I searched 12 crystals of space group R-3m for a bulk modulus of 208 GPa, allowing 9 GPa. The calculations were made with PET-OMAD-S in UPET, one candidate after another.

Earlier calculations provide the mean nearest-neighbour distance for all of the candidates, which I list here.

| candidate | mean nearest-neighbour distance (Å) |
|---|---|
| SiGe3S8 | 2.353 |
| ZnSnTe2 | 2.924 |
| ScAl2InN4 | 2.121 |
| Sr2CdHg4Sn | 3.144 |
| ZrSn3Se8 | 2.700 |
| Sc4GaN5 | 2.203 |
| WMoO6 | 1.899 |
| TiTaC2 | 2.177 |
| Sc4ZnGa2Ru | 2.781 |
| TaMo2B6 | 1.960 |
| Ta2CS | 2.286 |
| Zr2Nb3N5 | 2.214 |

In earlier results for crystals of space group R-3m, the mean nearest-neighbour distances and bulk moduli mostly move in opposite directions, a larger mean nearest-neighbour distance going with a lower bulk modulus. I used this when choosing among the candidates.

The search began with WMoO6, which gave 224 GPa. To bring the value down, the next crystal needed a larger mean nearest-neighbour distance. I took ScAl2InN4, with 2.121 Å, and the result was 214 GPa. This crystal is therefore the one sought, found after two runs.